Here's a search through 13 crystals that contain oxygen for a volume per atom of 9.93 Å³ (tolerance 0.20 Å³). Each volume per atom is an LDA+U calculation in SIESTA, done one candidate at a time.

The mean atomic mass is already known for every candidate:

| candidate | structure | mean atomic mass (u) |
|---|---|---|
| TaSbO5 | I4mm | 54.7 |
| NbBiO4 | I4_1/amd | 61.0 |
| MgTiO3 | R3c | 24.0 |
| CaCdC2O6 | R-3 | 27.3 |
| Sn2CO2 | I-4m2 | 56.3 |
| MgCo2O3 | P3m1 | 31.7 |
| Ba3ZrSn2O9 | Cmmm | 59.0 |
| ZrTiPb2O6 | R3m | 64.9 |
| ZrZnO3 | R-3 | 40.9 |
| Ba2TiSnO6 | Amm2 | 53.7 |
| BiVO4 | I4_1/a | 54.0 |
| ZrTi2Pb3O9 | P4mm | 63.5 |
| ZrSnO4 | I4_1/amd | 45.7 |

Among crystals that contain oxygen, the earlier data show mean atomic mass and volume per atom mostly rising together: a higher mean atomic mass usually means a larger volume per atom. The choice of candidates follows that.

First up: Ba3ZrSn2O9, with a volume per atom of 14.04 Å³. Too high. Moving to a lower mean atomic mass, the next candidate is MgCo2O3 (31.7 u), which gives 11.56 Å³. That's above the target. Next is MgTiO3, whose mean atomic mass is lower at 24.0 u, and it gives 10.05 Å³. It's within the tolerance, so this is the one. Total: three runs.